This section reports on a search for the strain along [100] under uniaxial stress at which TiCu (Amm2) attains a volume per atom of 13.814 Å³, with a tolerance of 0.008 Å³. All runs use PET-OMAD-S in UPET 0.3.1. Only the settings -3, -2, -1 and 0 % are open to calculation in the present work.

The initial run was made at 0 % and produced 13.857 Å³. Because stretching a crystal usually gives it more volume, a value that is too high indicates which side of the range to pursue. The run at -1 % was chosen on that basis and yields 13.811 Å³. At -1 %, the result of 13.811 Å³ lies within the tolerance, and the search was concluded after two runs. Between the runs, an interpolation places the exact value of 13.814 Å³ at about -0.93 %.